## Finding the biaxial strain in the (0001) plane that gives BaZrSi3O9 (P-6c2) a wanted density

Our aim is to tune the biaxial strain in the (0001) plane until the density of BaZrSi3O9 (P-6c2) equals 3.991 g/cm³ within 0.010 g/cm³, with every step computed using PET-MAD-S 1.6+D3(BJ) in UPET. For this question we are restricted to runs at -4.5, -3, -1.5 and 0 %.

The search opens with a run at -3 %, and the result is 3.950 g/cm³.

The result up to this point is too low. It is known that stretching a crystal usually lowers its density, so the setting has to be shifted accordingly, and with -4.5 % the calculation gives 4.018 g/cm³.

No available setting reaches the target. The two neighbouring settings -4.5 % and -3 % bracket 3.991 g/cm³, yet both results miss it by more than the tolerance. Of these, -4.5 % comes closest with 4.018 g/cm³, and a linear interpolation places the target at about -3.9 %.